# Screening crystals that contain copper for a target mean nearest-neighbour distance

One of 12 crystals that contain copper is wanted whose mean nearest-neighbour distance is 2.666 Å within 0.020 Å. The mean nearest-neighbour distance comes from PBEsol runs in VASP, one crystal per run.

For all candidates, the mean atomic mass is known in advance:

```
candidate           mean atomic mass (u)
Cu3Ag3Au2 (P4mm)                  113.52
Cu3Au5 (I4/mmm)                   146.94
AlCu2Pt (Heusler)                  87.29
Al3Cu (C2/m)                       36.12
Cu3Ag9Sn4 (Pm)                    102.27
NiCu3 (Cmme)                       62.33
LaCeCu4 (F-43m)                    88.87
CuGeO3 (R-3)                       36.83
ZnCuS2 (C2/m)                      48.26
TlCuSn2P4 (I-4)                    78.66
CuAu (NiAs type)                  130.26
Al3CuAs2S2 (P-4m2)                 44.81
```

The mean atomic mass serves as a guide here, since earlier results for crystals that contain copper show that a higher mean atomic mass mostly comes with a larger mean nearest-neighbour distance.

TlCuSn2P4 comes first and gives 2.377 Å. Since that is too low, Cu3Ag3Au2, with a higher mean atomic mass of 113.52 u, is next. Result: 2.659 Å. That is the crystal sought. Search complete after two runs.